Search over biaxial strain in the (0001) plane for a target minimum direct gap of Mg3Zn2CdO6 (P3m1)

Calculations with PBE in VASP 6.6.1 are used to find the biaxial strain in the (0001) plane at which the minimum direct gap of Mg3Zn2CdO6 (P3m1) comes to 0.883 eV, within 0.005 eV. The choice of setting is confined to -2, -1, 0, +1 and +2 %, as runs cannot be performed anywhere else.

A first run was made at 0 %, giving 0.845 eV. The result is too low. Since one run does not show which way to go, a second run was made at -1 %, giving 0.817 eV. A straight line through the last two runs reaches the target at about +1.4 %. The nearest available setting, +1 %, was run next and gave 0.867 eV. According to a straight line through the last two points, the target lies at about +1.6 %. A run at the nearest setting, +2 %, yielded 0.883 eV. As the target is reached within the tolerance, the search is stopped. Four runs were made in all.